# Tuning the minimum direct gap of In6PtGe2O9 (Fm-3m) through the biaxial strain in the (001) plane

The question for In6PtGe2O9 (Fm-3m) is this: at which biaxial strain in the (001) plane does its minimum direct gap come to 1.46 eV, within 0.01 eV? Calculations with PBE in GPAW will tell us. We should keep in mind that runs are possible only at 0, +0.5, +1 and +1.5 %.

The search opens with a run at 0 %, which gives 1.58 eV.

The first run was made at one end of the range of settings, and its value came out too high. Only settings on one side of it are left to try, so we turn next to +0.5 %, which gives 1.54 eV.

By a linear estimate from the last two runs, the target should lie at about +1.50 %. The run at +1.5 %, the nearest setting available, gives 1.46 eV.

This meets the target of 1.46 eV within the tolerance, which brings the search to an end.